Among 12 scandium-doped crystals that contain oxygen, we seek one whose change in volume per atom is 2.513 %, within 0.100 %. Calculations with r2SCAN in VASP check the candidates one at a time.

Earlier calculations supply one number per candidate: its distance to the site's neighbours. The table gives these numbers.

```
candidate   crystal structure                      defect  mean distance to neighbours (Å)
ZnO                  wurtzite  Sc-doped, cell of 36 atoms                             2.00
InGaZnO4                  R3m  Sc-doped, cell of 28 atoms                             2.15
Ba2SrTi3O9               Amm2  Sc-doped, cell of 30 atoms                             2.10
Hf2GeSnO8                Immm  Sc-doped, cell of 36 atoms                             2.10
HfSiO4                   Cmmm  Sc-doped, cell of 24 atoms                             2.08
HfO2                   P2_1/c  Sc-doped, cell of 24 atoms                             2.18
Mg2VO4                 spinel  Sc-doped, cell of 28 atoms                             1.99
SrTiO3                 I4/mcm  Sc-doped, cell of 40 atoms                             2.06
LuVO4                  I4_1/a  Sc-doped, cell of 24 atoms                             2.26
CrO2                 P4_2/mnm  Sc-doped, cell of 24 atoms                             2.05
IrO2                 P4_2/mnm  Sc-doped, cell of 24 atoms                             2.06
Sr2HfCrO6               Fm-3m  Sc-doped, cell of 40 atoms                             2.02
```

The choice follows a trend seen in earlier results for scandium-doped crystals that contain oxygen. In these crystals, the change in volume per atom mostly falls as the distance to the site's neighbours rises. A larger distance to the site's neighbours usually means a smaller change in volume per atom. The first candidate is Sc-doped SrTiO3. Its change in volume per atom comes out at 1.934 %. The result is below the target. We turn to a crystal with a smaller distance to the site's neighbours: Sc-doped Sr2HfCrO6, at 2.02 Å. Its result is 2.493 %. So the search has found its crystal. It took two runs.